### Among crystals of four elements: finding a crystal with a given maximum zone-centre phonon frequency without LO shift

The task was to find a crystal with a maximum zone-centre phonon frequency without LO shift of 225.8 cm⁻¹, within 30.0 cm⁻¹, among 11 crystals of four elements. Calculations used r2SCAN+D3(BJ)-ATM in the unnamed code, one crystal after another.

We already had the mean atomic mass of all candidates. Here it is.

```
candidate   structure  mean atomic mass (u)
NaLaZr2O6        Amm2                    44
LaLuSc2O6          R3                    50
NaLuSeS        I4_1md                    77
WMoSeS3          P3m1                    76
Hf2SiSnO8       I-4m2                    53
Ca2H3NO6        P-62m                    16
Ba2LaTaO6         R-3                    69
LaScAl2O6      P4/mmm                    33
LuYV2O8           I-4                    41
TaCuAg2Te4      P-42m                   121
LaLuAl2O6      P4/mmm                    46
```

For crystals of four elements, earlier data linked mean atomic mass and maximum zone-centre phonon frequency without LO shift. A higher mean atomic mass mostly came with a lower maximum zone-centre phonon frequency without LO shift. That guided which candidate we tried. We started with Hf2SiSnO8. It gave 958.6 cm⁻¹. That was too high. So a crystal with a higher mean atomic mass came next: NaLuSeS, with 77 u. It gave 268.9 cm⁻¹. Too high. The next candidate needed a higher mean atomic mass. TaCuAg2Te4 had 121 u and gave 209.8 cm⁻¹. That result lay within the tolerance. This was the crystal looked for, found after three runs.